We search 13 crystals of four elements for a minimum direct gap of 2.0 eV. The tolerance is 0.1 eV. Candidates are calculated one at a time with rev-vdW-DF2 in Quantum ESPRESSO. The candidates and their known mean atomic mass:

\begin{tabular}{lrr}
\hline
candidate & structure & mean atomic mass (u) \\
\hline
W3MoSe6S2 & P3m1 & 98.78 \\
Tl6SbPO6 & Cm & 105.36 \\
ZnPbSeS & P-6m2 & 95.90 \\
MgPbSeS & Amm2 & 85.63 \\
LaTaPb2O6 & Pmm2 & 83.03 \\
Ge3PbSe3S & Pm & 86.76 \\
ScGeBi3Te7 & P3m1 & 136.48 \\
ScSnSbTe4 & R3m & 113.69 \\
W2Mo2TeSe7 & P3m1 & 103.33 \\
AgBiTeCl2 & Cmcm & 103.07 \\
GeBi2Te3Se & R3m & 136.05 \\
AlGa2BN4 & P3m1 & 29.16 \\
W3MoSe4S4 & Pmm2 & 90.97 \\
\hline
\end{tabular}

We know something from earlier results. In crystals of four elements, the minimum direct gap is mostly smaller when the mean atomic mass is higher. The search uses this. Starting with W3MoSe4S4, we obtain 0.8 eV. The result is too low. AlGa2BN4 has a lower mean atomic mass, namely 29.16 u. It comes out at 2.5 eV. We are above the target. We pick a crystal with a higher mean atomic mass. That is LaTaPb2O6, with 83.03 u, and it gives 2.0 eV. This is the crystal we wanted. No further candidates are needed.